This memo sets out a search among 13 single layers that contain chlorine for a band gap of 3.8 eV within 0.2 eV, calculating one candidate at a time with PBE in the unnamed code. Values of mean nearest-neighbour distance from earlier calculations are available for all candidates and are given here.

| candidate | mean nearest-neighbour distance (Å) |
|---|---|
| GaCl3 | 2.40 |
| MgCl2 | 2.53 |
| CrClO | 2.11 |
| ZnCl2 | 2.49 |
| VClO | 2.09 |
| MgMnZn2Cl8 | 2.50 |
| V2Br3Cl2F | 2.28 |
| NiCl2 | 2.40 |
| InCl3 | 2.56 |
| MnZnCl4 | 2.50 |
| V2Br3Cl3 | 2.44 |
| CrInFe2Cl4O4 | 2.12 |
| Co2Br3Cl3 | 2.32 |

For single layers that contain chlorine, previous results indicate that the band gap is mostly larger where the mean nearest-neighbour distance is larger. The choice of the next candidate follows this trend.

First candidate: MgMnZn2Cl8, giving a band gap of 2.1 eV. Next comes InCl3, chosen for its larger mean nearest-neighbour distance of 2.56 Å because the last result was too low, and it yields 3.7 eV. This crystal meets the requirement, and no further candidates need checking.